The question is this. At which pressure does the maximum zone-centre phonon frequency without LO shift of SrO (rock salt) reach 236.55 cm⁻¹, within 3.00 cm⁻¹? We answer it with calculations using PBEsol in Quantum ESPRESSO 7.5. Not every setting can be computed. The runs are limited to 0, 3, 6, 9 and 12 GPa.

The search begins at 0 GPa, and this run gives 204.63 cm⁻¹. The opening run, at one extreme of the settings, fell short of the target. Because of this, only settings on one side are left. We try 3 GPa next and obtain 222.57 cm⁻¹.

A straight line through the last two runs reaches the target at about 5.3 GPa. The nearest available setting is 6 GPa, which gives 238.03 cm⁻¹. That value is near enough to the target, so we stop after three runs.

Here are all the runs from this text, set out in order. The first row is the first run made.

| pressure (GPa) | max. phonon at Γ, no LO shift (cm⁻¹) |
|---|---|
| 0 | 204.63 |
| 3 | 222.57 |
| 6 | 238.03 |